We look for a formation energy of -2.62 eV/atom, within 0.08 eV/atom, among 15 crystals that contain phosphorus. Each candidate is calculated separately. The method is PBE+U, the program VASP 6.6.1.

The known values of the mean atomic mass are these:

```
candidate   structure  mean atomic mass (u)
EuIr4P4      P4_2/nmc                116.08
Mn2CdP2O10       Fddd                 29.61
Co2AgP2O8      P2_1/c                 31.98
Ni2AsP2O10     P2_1/m                 27.62
GdNiP        P6_3/mmc                 82.31
Eu3GaP3          Cmce                 88.36
Ti2NiP2O10     P2_1/c                 25.09
Mn2P3O10       P2_1/m                 24.19
GdMgP2       I4_1/amd                 60.88
Gd2AlNi7P3      I-4m2                 65.02
VFeP2O8        P2_1/m                 24.73
VP3O9              Cc                 22.14
LiFe2P2O8          Cm                 23.74
SrEuP2          P-62m                 75.38
LiV2P2O8         P2_1                 22.98
```

Earlier results for crystals that contain phosphorus show a pattern. Those with a higher mean atomic mass mostly have a higher formation energy. We use this to choose the next candidate.

1. First we calculate GdNiP. Its formation energy is -1.19 eV/atom.
2. Too high. We need a lower mean atomic mass, so we take Mn2CdP2O10 (29.61 u). It gives -2.12 eV/atom.
3. The result is too high. A crystal with a lower mean atomic mass should help. We choose VP3O9, at 22.14 u, and get -2.66 eV/atom.

So this is the crystal we were looking for.